### Films with (010) faces screened by electron affinity

The task: among 15 films with (010) faces, find one whose electron affinity is 3.49 eV, within 0.10 eV. We run PBEsol in VASP for one crystal at a time. First, the band gap of every candidate. Earlier calculations give these values:

```
candidate          crystal structure                     film  band gap (eV)
GeSnO4(010)                        –    7 Å, O at the surface           1.06
ZnCd3Ge4N8(010)                    –  14 Å, Zn at the surface           1.06
AlGa2B3N6(010)                    Cm                    4.3 Å           0.59
ZrHfO4(010)                   P2_1/c                    4.8 Å           4.34
AlGaIn4N6(010)                    Cm                   10.2 Å           0.72
Na3Ag2Cl5(010)                  Immm                    8.3 Å           2.04
Si7Sn(010)                      Cmm2         19.0 Å, H-capped           0.27
Si2Ge3Sn(010)                     Cm          8.1 Å, H-capped           1.07
ZrO2(010)                       Pnma                    4.0 Å           4.70
Ge3Sn2Te3Se2(010)                 Cm                    6.3 Å           0.20
K2BiSbTe4(010)                  C2/m                    6.7 Å           0.59
CaF2(010)                       Pnma                    3.6 Å           7.65
AlGa3As3P(010)                    Cm                    7.9 Å           0.99
GaIn2As3(010)                     Cc                   12.6 Å           0.67
Bi2Sb2Te3Se3(010)               C2/m                    6.3 Å           0.15
```

We can lean on earlier results for films with (010) faces. In those, crystals with a larger band gap mostly had a smaller electron affinity. The choice follows this trend.

First up is ZnCd3Ge4N8(010), with an electron affinity of 5.10 eV. This is too high, so we go to a crystal with a larger band gap. That is ZrHfO4(010), with 4.34 eV. Its result is 3.28 eV. The result is too low. We move to a smaller band gap and take Na3Ag2Cl5(010) (2.04 eV). It gives 3.08 eV. The result for Na3Ag2Cl5(010) moved away from the target. That goes against the rule of thumb. So the band gap is not all that counts. The search goes on. We are below the target. So we look for a smaller band gap. Si2Ge3Sn(010), at 1.07 eV, gives 3.46 eV. The search is over after four runs: this crystal is the one we were looking for.